# A wanted band gap among crystals with the spinel structure

The search covers 12 crystals with the spinel structure. Goal: a band gap of 1.94 eV, within 0.20 eV. Each candidate is run separately with HSE06@PBE in GPAW. The crystal structures were relaxed beforehand with PBE. For all candidates, the mean atomic mass is available beforehand:

| candidate | mean atomic mass (u) |
|---|---|
| ZnAl2S4 | 35.37 |
| MgAl2O4 | 20.32 |
| Na2WO4 | 41.97 |
| Na2WS4 | 51.15 |
| MgIn2O4 | 45.42 |
| In2CdO4 | 58.01 |
| ZnIn2S4 | 60.47 |
| K2WO4 | 46.58 |
| In2CdS4 | 67.18 |
| MgGa2O4 | 32.54 |
| HgAl2Se4 | 81.49 |
| Ga2CdO4 | 45.12 |

Among crystals with the spinel structure, those with a higher mean atomic mass mostly have a smaller band gap, according to earlier results. The choice follows that.

Starting with HgAl2Se4 gives 1.25 eV.

Too low. A crystal with a lower mean atomic mass comes next: In2CdS4, at 67.18 u. It gives 1.91 eV.

This is the crystal that was looked for.